Searching crystals that contain manganese for a given minimum optical phonon frequency

The question is which of 12 crystals that contain manganese has a minimum optical phonon frequency of 81.9 cm⁻¹, within 4.0 cm⁻¹. The minimum optical phonon frequency is calculated for one candidate at a time with MACE-MPA-0 in MACE 0.3.16. Earlier calculations give the bulk modulus for every candidate, listed below.

```
candidate	structure	bulk modulus (GPa)
LaMn2Ge2C	P4/mmm	101.0
MnFeB2	Pmn2_1	208.4
Mn3GaFe3Ge	P4mm	108.4
MnPdPtRu	Pmmm	198.9
MnFeCo5Pt	Pmmm	180.2
TiMn4Al8	I4/mmm	98.6
MnFe5	P-3m1	59.9
Sr2MnAlO5F	Pmmm	132.3
MnPtSn	P4_2/mmc	112.8
MnFeCoNi5	Pmm2	189.4
MnFe2Pd3	Pmmm	156.4
V7Mn	I4/mmm	203.2
```

For crystals that contain manganese, earlier results show that those with a higher bulk modulus mostly have a higher minimum optical phonon frequency. That helps decide which candidate to try next. Starting with Sr2MnAlO5F, the calculated minimum optical phonon frequency is 99.5 cm⁻¹. Since the result is too high, I moved to a crystal with a lower bulk modulus, namely MnPtSn (112.8 GPa), which gives 82.0 cm⁻¹. With this result the crystal counts as a match for 81.9 cm⁻¹, and no further candidates need to be checked.